## Screening crystals of space group I4_1md that contain tellurium for a target band gap

The search looks among 9 crystals of space group I4_1md that contain tellurium for one with a band gap of 1.64 eV, to within 0.09 eV. Candidates are calculated one after the other with r2SCAN in VASP. For each candidate, the mean nearest-neighbour distance is already known from earlier calculations:

\begin{tabular}{lr}
\hline
candidate & mean nearest-neighbour distance (Å) \\
\hline
SrPdTe & 2.9063 \\
In2Te3 & 2.7755 \\
CaPdTe & 2.8186 \\
Ga2TeS2 & 2.3495 \\
Al2TeS2 & 2.3361 \\
In2TeS2 & 2.5323 \\
Ga2TeSe2 & 2.4542 \\
Al2Te3 & 2.6071 \\
BaPdTe & 2.9871 \\
\hline
\end{tabular}

Among crystals of space group I4_1md that contain tellurium, a larger mean nearest-neighbour distance has mostly gone with a smaller band gap in earlier results, and the search uses this as a guide. Starting with Ga2TeSe2, the band gap comes out at 2.10 eV. The result is above the target. The next candidate, In2TeS2, has a larger mean nearest-neighbour distance of 2.5323 Å and gives 1.99 eV. On a straight line through the two latest results, the target corresponds to a mean nearest-neighbour distance near 2.7808 Å. Next is In2Te3, the closest of those left at 2.7755 Å. It gives 1.62 eV. With this result the target is met, and the search among the crystals is complete.